This example searches 15 crystals of space group Pmn2_1 for a bulk modulus of 148 GPa, within 5 GPa. Using GPAW 26.7.0 with PBEsol, we calculate the candidates one by one.

The following table shows the formation energy of the candidates, as found in earlier calculations.

| candidate | formation energy (eV/atom) |
|---|---|
| In2TeS | −0.382 |
| RuTeSe | −0.403 |
| LiGaS2 | −0.942 |
| AlInSe2 | −0.542 |
| K2Na2PCl | −0.792 |
| OsTeSe | −0.151 |
| Al2AsP | −0.500 |
| AlInS2 | −0.698 |
| FePI | −0.167 |
| K2Na2AsCl | −0.830 |
| MgZnO2 | −2.061 |
| RuSbAs | −0.317 |
| Rb4PCl | −0.760 |
| LiBiPCl | −0.810 |
| FeTeSe | −0.349 |

The choice is guided by earlier results for crystals of space group Pmn2_1. In these, a higher formation energy mostly comes with a higher bulk modulus.

We begin with LiGaS2. Its bulk modulus comes out as 43 GPa. As the value falls short of the target, a crystal with a higher formation energy is chosen next. This is OsTeSe, at −0.151 eV/atom, and the result is 147 GPa. This matches the target within the tolerance, so this crystal is the one we were looking for.